Using PBEsol in GPAW, we calculate the surface energy of 13 films with (11-20) faces one by one until a value of 2.9 J/m², within 0.1 J/m², is found. For each candidate, the mean nearest-neighbour distance from earlier calculations is given below.

| candidate | crystal structure | film | mean nearest-neighbour distance (Å) |
|---|---|---|---|
| Al2AsP(11-20) | R3m | 17.7 Å | 2.38 |
| TiTaC(11-20) | R3m | 4.6 Å | 2.05 |
| AuPdSn2(11-20) | P-3m1 | 8.3 Å | 2.70 |
| In2CS(11-20) | P3m1 | 7.6 Å | 2.23 |
| NbSiGeC(11-20) | P3m1 | 5.5 Å | 2.07 |
| Na3LiS4(11-20) | P-6m2 | 8.6 Å | 2.41 |
| NbAlN2(11-20) | R-3m | 8.7 Å | 2.00 |
| TaMoC2(11-20) | P-6m2 | 4.4 Å | 2.08 |
| BaSi2(11-20) | P6/mmm | 10.2 Å | 2.72 |
| AlInAs2(11-20) | R3m | 4.2 Å | 2.46 |
| Al2Co(11-20) | P-3m1 | 4.1 Å | 2.38 |
| CaCd2As2(11-20) | P-3m1 | 8.7 Å | 2.72 |
| MoC(11-20) | WC type | 10.1 Å | 2.12 |

The choice of candidates follows a trend from earlier results for films with (11-20) faces: a larger mean nearest-neighbour distance mostly comes with a lower surface energy.

We start with NbSiGeC(11-20), which gives 1.4 J/m².

To raise the result, we select NbAlN2(11-20), with a smaller mean nearest-neighbour distance of 2.00 Å. Its value is 2.9 J/m².

It is the crystal that was looked for, and the search ends here.